Finding the shear strain between [0001] and [11-20] that gives Hf (hcp) a target mean nearest-neighbour distance

At which shear strain between [0001] and [11-20] does the mean nearest-neighbour distance of Hf (hcp) reach 3.0592 Å, within 0.0030 Å? I answer this with PET-OMAD-S calculations in UPET. I could only run the calculations at 0, +1.5, +3 and +4.5 %.

Starting at +1.5 %, I get 3.0748 Å. The value is too high. With only one run the direction is unknown, so I try +4.5 % next, which gives 3.0407 Å. A straight line through the last two runs reaches the target at about +2.9 %. The nearest available setting is +3 %, which gives 3.0584 Å. This result is within the tolerance, which ends the search after three runs.